The question is which share of As replaced by Bi brings the Young's modulus of NiAsP (Pca2_1) to 110.61 GPa, within 5.00 GPa. Runs with PET-OMat-S in UPET 0.3.1 are used to find it. The search is restricted to 25, 50, 75 and 100 %, since runs are possible at these settings alone.

The first run, at 25 %, gives 136.14 GPa. The first run was made at an extreme setting. Its result was too high. This left only the settings on one side as candidates. The next choice was 75 %, which gave 97.75 GPa. A straight line through the last two runs reaches the target at about 58 %. The nearest available setting is 50 %, which gives 120.51 GPa. Between the neighbouring settings 50 % and 75 %, the result passes the target of 110.61 GPa. Neither of the two results is close enough to count. The closest is the one for 50 %, at 120.51 GPa. The target would be reached at about 61 % if the result varied linearly between them.